**Lattice parameter a of AlNi (CsCl type) as a function of share of Al replaced by Hf**

At what share of Al replaced by Hf does AlNi (CsCl type) have a lattice parameter a of 2.886 Å, within 0.002 Å? Calculations with CHGNet 0.3.0 in the chgnet package answer this. Calculations are available only at the following settings: 0, 3.12, 6.25 and 12.5 %.

A first calculation at 6.25 % returns 2.908 Å. Too high, and with only one point the trend is unknown. A run at 3.12 % gives 2.897 Å.

Moving further in the same direction, to 0 %, gives 2.886 Å. With that, the result lies within the tolerance, and the search stops after three runs.